# The band gap of Li2O (antifluorite) as a function of strain along [001] under uniaxial stress

Calculations with r2SCAN+D4 in the unnamed code were used to determine the strain along [001] under uniaxial stress for which Li2O (antifluorite) reaches a band gap of 5.698 eV, within 0.010 eV. Calculations are available only at 0, +1.5, +3 and +4.5 %, so the answer is limited to these settings.

The first run, at 0 %, gives 5.784 eV.

With the first run at an extreme setting giving too high a value, there was only one way to go, and +3 % was run next, giving 5.662 eV.

The last two runs, joined by a straight line, suggest roughly +2.1 %, and the nearest setting we could use, +1.5 %, yields 5.723 eV.

The search ends without a match. The settings +1.5 % and +3 % are neighbours, and the target of 5.698 eV falls between their results, yet both miss the tolerance. The closest result, 5.723 eV, comes from +1.5 %. Interpolating linearly between the two suggests about +2.1 %.